The question for Fe2NiPt (Pmmm) is at which biaxial strain in the (001) plane its density reaches 11.931 g/cm³, within 0.030 g/cm³. I am answering it with PBEsol calculations in VASP. Runs are possible only at 0, +1, +2 and +3 %, so the answer has to come from these settings.

I started at 0 %, which gives 12.472 g/cm³. The value so far was too high. Since stretching a crystal usually lowers its density, I moved to +1 %, on the side this points to, and obtained 12.300 g/cm³. A straight line through the last two runs reaches the target at about +3.1 %. The nearest available setting is +3 %, which gives 11.950 g/cm³. This meets the target: at +3 % the result is 11.950 g/cm³, after three runs in total.